The aim is to find the strain along [110] under uniaxial stress at which the volume per atom of C (diamond) reaches 5.557 Å³, to within 0.005 Å³. Calculations with SCC-DFTB in DFTB+ 25.1 are used for this. The choice of setting is confined to -2.4, -1.6, -0.8 and 0 %.

The search starts at 0 %, which gives 5.629 Å³.

The value so far is too high. Since stretching a crystal usually gives it more volume, the next setting is -1.6 %, which gives 5.557 Å³.

This is within the tolerance, so the search ends.